Search of crystals that contain bromine for a wanted band gap

Among 11 crystals that contain bromine, which one reaches a band gap of 2.71 eV, within 0.20 eV? Candidates are calculated one by one with HSEsol in the unnamed plane-wave code. Before these runs, all structures were relaxed with PBE.

For all candidates, the mean atomic mass is known beforehand:

| candidate | structure | mean atomic mass (u) |
|---|---|---|
| Cs2SnBr6 | Fm-3m | 96.0 |
| Li2BrCl | P-3m1 | 32.3 |
| CsPbBr3 | cubic perovskite | 116.0 |
| CsKPtBr3Cl3 | R3m | 79.2 |
| Li2BrCl | R-3m | 32.3 |
| Na4LiBr5 | I4/mmm | 49.8 |
| CuAg3Br4 | R-3m | 88.3 |
| SrHgPBr | Pmm2 | 99.8 |
| Ca2BiBr | P-6m2 | 92.3 |
| Rb2SnBr3Cl3 | Fmm2 | 70.6 |
| Cd2BiBr | P-6m2 | 128.4 |

The choice is guided by a trend seen in earlier results for crystals that contain bromine: a higher mean atomic mass mostly goes with a smaller band gap. The first candidate is Na4LiBr5, and its band gap comes out as 5.12 eV. Since the result is above the target, I picked CuAg3Br4, with a higher mean atomic mass of 88.3 u, and got 1.55 eV. From a linear estimate, the target should be near a mean atomic mass of 75.8 u. Among the remaining crystals, CsKPtBr3Cl3 (79.2 u) is closest and gives 2.71 eV. With that, the search is over, since this crystal meets the target within tolerance.